The density of states near the Fermi level of Fe4CoNi4Pt (Pm) should come to 0.909 states/eV per atom, within 0.010 states/eV per atom. The question is which biaxial strain in the (001) plane achieves this. Runs with PBE in VASP 6.6.1 are used to find out. The search is limited to 0, +1.5, +3 and +4.5 %. Runs cannot be made at any other setting.

At 0 %, the first calculation gives 0.783 states/eV per atom.

The first run used the setting at one end of the range. Its value was too low. Only settings on one side remain. The next run uses +3 %. It gives 0.910 states/eV per atom. The result meets the target of 0.909 states/eV per atom within the tolerance. The search stops after two runs.